We vary the pressure for ScVSbP (P6_3mc). The goal is a volume per atom of 18.72 Å³, within 0.10 Å³. The calculations use PBE in GPAW. The runs are limited to 0, 5, 10, 15 and 20 GPa.

At 15 GPa, the first run gives 16.68 Å³. Our value is too low. It is known that pressure lowers the volume per atom. This points to 5 GPa as the next setting. With 5 GPa, the value is 17.89 Å³. A straight line through the last two runs reaches the target at about −1.9 GPa. The nearest available setting is 0 GPa. It gives 18.69 Å³. The result agrees with 18.72 Å³ within the tolerance. The search ends after three runs.